# Band gap as a selection criterion for crystals that contain oxygen

Among 14 crystals that contain oxygen, which one has a band gap of 0.880 eV, to within 0.100 eV? Candidates are calculated one after the other with PBEsol in GPAW. Earlier calculations provide the formation energy for every candidate, as summarised in the following table.

\begin{tabular}{lr}
\hline
candidate & formation energy (eV/atom) \\
\hline
CdSiO3 (Cm) & -1.8854 \\
MgZnCd2O4 (P1) & -1.5135 \\
Sr2ZrTiO6 (P4/m) & -3.2844 \\
TiO (C2/m) & -2.6328 \\
BaSrTi2O6 (P4/mmm) & -3.2052 \\
Ca3WO6 (Fm-3m) & -2.6521 \\
SiGe2SnO8 (Imm2) & -1.9361 \\
BaSrZrHfO6 (P4/nmm) & -3.3754 \\
NbFeSn2O6 (P4/mmm) & -1.6651 \\
HfTiO4 (P2\_12\_12) & -3.2818 \\
In2Au2Te3O3 (C2) & -0.4751 \\
VPbO4 (Cmmm) & -1.5737 \\
ZrSiGe2O8 (Cmmm) & -2.3361 \\
NaVZnO4 (Cmcm) & -2.0193 \\
\hline
\end{tabular}

Among crystals that contain oxygen, a higher formation energy has mostly been found together with a smaller band gap in earlier results, and the search is directed accordingly.

Starting with ZrSiGe2O8, the result obtained is 2.111 eV. The value lies above the target. The search therefore moves to MgZnCd2O4, whose formation energy of −1.5135 eV/atom is higher, and obtains 0.474 eV. A straight line through the last two results places the target at a formation energy of about −1.7175 eV/atom. Of the remaining candidates, NbFeSn2O6 comes closest, at −1.6651 eV/atom, and gives 0.000 eV. The outcome for NbFeSn2O6 runs against the rule of thumb, as it moves away from the target. The formation energy is therefore not a complete guide, and further candidates are considered. As the result is too low, a candidate with a lower formation energy is taken next. For NaVZnO4 (−2.0193 eV/atom), the calculation gives 3.166 eV. On a linear estimate from the last two results, the target corresponds to a formation energy of about −1.7636 eV/atom. The candidate nearest to this is CdSiO3, at −1.8854 eV/atom, and the calculation gives 0.812 eV. This crystal is therefore the one sought, and the search ends after five runs.